For WMo3O12 (Pm), the strain along [100] under uniaxial stress giving an effective hole mass of 1.82 mₑ, within 0.01 mₑ, was sought. The runs used rVV10 in the unnamed plane-wave code. Runs were available for -1.5, -0.75, 0, +0.75 and +1.5 %, and only for these.

A first run was made at 0 %. It gave 1.77 mₑ. The value was below the target. With one run only the direction was unknown, so +1.5 % was tried next, giving 1.82 mₑ. With this the target of 1.82 mₑ was met within the tolerance, and the search stopped.